### Which share of P replaced by As gives AlGa2In2P5 (Cm) the wanted band gap

This search sought the share of P replaced by As giving AlGa2In2P5 (Cm) a band gap of 0.410 eV, within 0.060 eV. All runs used PBEsol with Quantum ESPRESSO. Runs were possible only at 0, 40, 60, 80 and 100 %.

The first run, at 100 %, gave 0.231 eV.

Run 1, at the end of the range, fell short of the target. The search therefore continued on the one remaining side with 80 %, which gave 0.408 eV.

The result fell inside the tolerance, so no further runs were made. The search took two runs.